Search among crystals that contain zinc for a specified minimum direct gap

For a set of 14 crystals that contain zinc, a candidate with a minimum direct gap of 1.5 eV, within 0.1 eV, was sought. The calculations were performed with GPAW and PBEsol+D3(BJ), one candidate at a time. All calculations were performed on geometries previously relaxed with PBE.

For each candidate, the mean atomic mass is already known and is given in the table below.

\begin{tabular}{lrr}
\hline
candidate & structure & mean atomic mass (u) \\
\hline
Zn3CdO4 & Cm & 46.6 \\
Zn8Te3Se3S2 & Pm & 75.4 \\
ZnBeSe2 & I-42d & 58.1 \\
Na2ZnS2 & Ibam & 35.1 \\
ZnHgS2 & P3m1 & 82.5 \\
ZnAl6SnN8 & Pm & 28.6 \\
ZnTe & P6\_3mc & 96.5 \\
MgZnAl4O8 & F-43m & 23.3 \\
Zn4TeSe2S & Pm & 72.4 \\
ZnTe & wurtzite & 96.5 \\
MgZnO2 & R-3m & 30.4 \\
CaZnCd2O4 & Pm & 49.3 \\
Mg3Zn5Se7S & Pm & 61.5 \\
ZnCdSeS & P3m1 & 72.2 \\
\hline
\end{tabular}

For crystals that contain zinc, earlier results indicate that the minimum direct gap is mostly smaller when the mean atomic mass is higher. This relation was applied in selecting the candidates.

The first candidate was ZnCdSeS, for which a minimum direct gap of 1.0 eV was obtained.

The result lay below the target. Accordingly, a candidate with a lower mean atomic mass was selected, namely Mg3Zn5Se7S (61.5 u), which gave 1.5 eV.

This crystal matches the target of 1.5 eV within the tolerance and was accordingly taken as the result of the search.